## Crystals of three elements: screening by band gap

This section searches 10 crystals of three elements for one whose band gap is 5.57 eV, within 0.10 eV. Each candidate is calculated separately with SOGGA11-X in VASP 6.6.1. These calculations used structures relaxed in advance with r2SCAN. For each candidate, the mean atomic mass is known in advance. The values are:

```
candidate	structure	mean atomic mass (u)
HfSnS4	I-4	70.9
SrPdTe	I4_1md	107.2
YAgO2	P6_3/mmc	57.2
Ga4SbP3	P-43m	61.7
SrZn2As2	P-3m1	73.6
KTaO3	cubic perovskite	53.6
BaPdTe	I4_1md	123.8
KNbO3	Amm2	36.0
ZrSnS4	I-4	56.4
TiSnS4	I-4	49.1
```

For crystals of three elements, a higher mean atomic mass has in earlier results usually been accompanied by a smaller band gap. The next candidate was selected accordingly.

HfSnS4 is calculated first and gives 4.38 eV. The value falls short of the target. The next candidate therefore has a lower mean atomic mass: TiSnS4, at 49.1 u, which gives 3.83 eV. Contrary to the rule of thumb, TiSnS4 gives a value further from the target. The mean atomic mass is therefore not the sole factor, and the search goes on. To raise the result, a candidate with a lower mean atomic mass is selected: KNbO3 (36.0 u), giving 5.52 eV. Its value lies within the tolerance, and it is thus the crystal sought.